Using rVV10 in the unnamed plane-wave code, we calculate the Young's modulus of 10 crystals of space group P4/mmm, one at a time, until we find one at 128.1 GPa within 7.0 GPa. Here are the values of mean nearest-neighbour distance for the candidates, known from earlier calculations.

```
candidate  mean nearest-neighbour distance (Å)
CdSnS2                                    2.85
Ba2TiSnO6                                 2.19
YInP2                                     2.82
Y2InCu                                    3.17
Ba2TiRuO6                                 2.17
Sr2TiSnO6                                 2.15
TiInP2                                    2.62
CdGeS2                                    2.76
CdPbS2                                    2.90
Cd2SeS                                    2.83
```

We can use what earlier results tell us about crystals of space group P4/mmm. In these, the ones with a larger mean nearest-neighbour distance mostly have a lower Young's modulus, and this steers the search.

The first candidate is CdSnS2, and its Young's modulus comes out at 75.1 GPa. The result is below the target. We therefore move to a smaller mean nearest-neighbour distance and try TiInP2 (2.62 Å), which gives 123.6 GPa. This is the crystal we were looking for.